Locating a chosen density among crystals of space group C2/m

Which of 12 crystals of space group C2/m has a density of 4.3 g/cm³, within 0.3 g/cm³? To find out, the density is calculated with PBE in the unnamed code for one candidate at a time.

Each candidate's mean atomic mass is known beforehand and appears in the table below.

| candidate | mean atomic mass (u) |
|---|---|
| Cd4Pt3 | 147.8 |
| InAg3Bi2O6 | 79.4 |
| Fe3NiPt2 | 102.7 |
| GeO2 | 34.9 |
| Ti2SiGe | 49.1 |
| CaBe2AsP | 32.8 |
| TiNb2Al8 | 40.9 |
| TaNb4N5 | 62.3 |
| Hf4CdPt | 170.2 |
| Cr2NiTe4 | 96.2 |
| CsYCd8 | 112.1 |
| La4CuPdO8 | 61.0 |

Previous results for crystals of space group C2/m indicate that a higher mean atomic mass mostly comes with a higher density. Candidates are chosen with this in mind. The first candidate is InAg3Bi2O6, whose density comes out at 7.5 g/cm³. Being too high, the value points to a lower mean atomic mass. Accordingly, TiNb2Al8 (40.9 u) is calculated next, giving 4.2 g/cm³. With this result inside the tolerance, the search among the crystals stops here.